Calculations with LDA, carried out in the unnamed code, are used to find the isotropic strain that brings the volume per atom of Au (fcc) to 16.05 Å³, within 0.10 Å³. Calculations are available only at the following settings: -3, -2.5, -2, -1.5, -1, -0.5, 0, +0.5, +1, +1.5, +2, +2.5 and +3 %.

The first run, at 0 %, gives 16.58 Å³. The value so far is too high. Since a stretched lattice has more volume per atom, the next setting is -1.5 %, on the side this points to. It gives 15.84 Å³.

A straight line through the last two runs reaches the target at about -1.07 %. The nearest available setting is -1 %, which gives 16.09 Å³. -1 % is the answer: it gives 16.09 Å³, close enough to 16.05 Å³, after three runs.

For reference, the runs appear here in the order in which they were made.

| strain (%) | volume per atom (Å³) |
|---|---|
| 0 | 16.58 |
| -1.5 | 15.84 |
| -1 | 16.09 |